Using WC in SIESTA, we search for the pressure at which the minimum optical phonon frequency of GaBPN (P3m1) equals 146.4 cm⁻¹, give or take 0.9 cm⁻¹. Since calculations could be done at 0, 5, 10 and 15 GPa only, the question must be answered among these values.

The search opens with a run at 0 GPa, which gives 153.1 cm⁻¹. Starting from the end of the range gave a value that was too high. That leaves settings on one side only. With 10 GPa the result is 149.1 cm⁻¹. Drawing a straight line through the last two results, we expect the target near 16.7 GPa. We therefore run at 15 GPa, the closest available setting, and obtain 144.4 cm⁻¹. Here the search finds no suitable setting. 146.4 cm⁻¹ falls between the results of 10 GPa and 15 GPa, two neighbouring settings, and both lie outside the tolerance. The closest result is that of 15 GPa, namely 144.4 cm⁻¹, and a linear interpolation suggests 12.9 GPa.

The complete sequence of runs is set out in the following table.

```
pressure (GPa)	min. optical phonon at Γ (cm⁻¹)
0	153.1
10	149.1
15	144.4
```